Which strain along [11-20] under uniaxial stress gives WS2 (P6_3/mmc) the volume per atom I wanted

The question is at which strain along [11-20] under uniaxial stress the volume per atom of WS2 (P6_3/mmc) reaches 17.21 Å³, within 0.03 Å³. I answered it with GFN1-xTB calculations in tblite 0.8.0. For this I'm restricted to runs at -2.4, -1.2, 0, +1.2 and +2.4 %.

My first run was at -2.4 %, which gives 16.79 Å³. At this point the value is too low. Since stretching a crystal usually gives it more volume, I moved to 0 %, which gave 17.08 Å³.

Fitting a straight line to the last two points puts the target near +1.1 %, so I ran the closest available setting, +1.2 %, and got 17.21 Å³. That is within the tolerance, so I stopped there.